For MoTe2 (P6_3/mmc), the aim is a volume per atom of 24.417 Å³ within 0.010 Å³. The strain along [11-20] under uniaxial stress is varied, and each setting is calculated with LDA in SIESTA 5.4.2. The calculations are restricted to the following settings: 0, +0.5, +1 and +1.5 %.

A first calculation at +0.5 % gives a value of 24.481 Å³. Because stretching a crystal usually gives it more volume, a result that is too high tells us which side of the range to try next. We therefore choose 0 % and obtain 24.413 Å³. The result is close enough to the target of 24.417 Å³, and the search stops after two runs. An interpolation between the calculated points places the exact value of 24.417 Å³ near +0.029 %.